Which of the crystals of space group R3m that contain selenium has the wanted band gap

Among 11 crystals of space group R3m that contain selenium, the aim is one with a band gap of 0.633 eV, within 0.070 eV. Candidates are calculated one after another with TPSS in VASP. The geometries come from a prior relaxation with PBEsol. The table gives the known mean atomic mass of each candidate.

| candidate | mean atomic mass (u) |
|---|---|
| Zn7Se3S4 | 59 |
| Zn4Te3Se | 90 |
| Zn3Cd2Te2Se3 | 91 |
| Mg3Hg2SeS4 | 68 |
| Mg3Cd2Te2Se3 | 79 |
| Cd4Te3Se | 114 |
| HgCdSe2 | 118 |
| Hg4Te3Se | 158 |
| Cd2Hg3Te2Se3 | 132 |
| Mg5Te4Se | 71 |
| InAuTeSe | 130 |

Earlier results for crystals of space group R3m that contain selenium show that those with a higher mean atomic mass mostly have a smaller band gap. I used this to choose the candidates.

I started with Hg4Te3Se. Its band gap comes out as 0.000 eV.

That is too low, so the next candidate has a lower mean atomic mass: Cd2Hg3Te2Se3, at 132 u. It gives 0.000 eV.

The result is below the target, so I took Cd4Te3Se, with a lower mean atomic mass of 114 u. It gives 0.601 eV.

So this crystal is the one that was wanted, and no further candidates need to be checked.